### Crystals that contain rhodium: selection by density

This search looks for a crystal among 10 crystals that contain rhodium whose density comes to 12.94 g/cm³, to within 0.20 g/cm³. Each is calculated in turn with LDA in SIESTA 5.4.2.

Candidates with their known mean atomic mass:

| candidate | mean atomic mass (u) |
|---|---|
| Al3RhRu2 (P-3m1) | 64.33 |
| Al2RhRu (P4/mmm) | 64.49 |
| ScRh (CsCl type) | 73.93 |
| Rh2Ru (Immm) | 102.30 |
| AuRh3 (Cmmm) | 126.43 |
| Co5Rh (C2/m) | 66.26 |
| YRh5 (P6/mmm) | 100.58 |
| ZnCdRh4O8 (F-43m) | 51.24 |
| Al3NiPtRh (P4mm) | 72.94 |
| Al3RhRu2 (Pmmm) | 64.33 |

The choice follows a trend seen before in crystals that contain rhodium. A higher mean atomic mass there mostly means a higher density. Run 1, Al3RhRu2 (P-3m1): 8.28 g/cm³. The result is below target, so Rh2Ru, with a higher mean atomic mass of 102.30 u, is next. It gives 12.83 g/cm³. This crystal is the one the search was looking for.